We search for the biaxial strain in the (100) plane that brings the density of Cu2HgGeS4 (I-42m) to 5.557 g/cm³. The tolerance is 0.008 g/cm³. All runs use r2SCAN+D3(BJ)-ATM+SOC in the unnamed plane-wave code. The settings available for runs are -2, -1, 0, +1 and +2 %, and no others.

We start at 0 %. The result is 5.599 g/cm³.

So far the result is too high. Since stretching a crystal usually lowers its density, the next run uses +1 %. The result is 5.561 g/cm³.

The tolerance is met, so the search ends. It took two runs in total.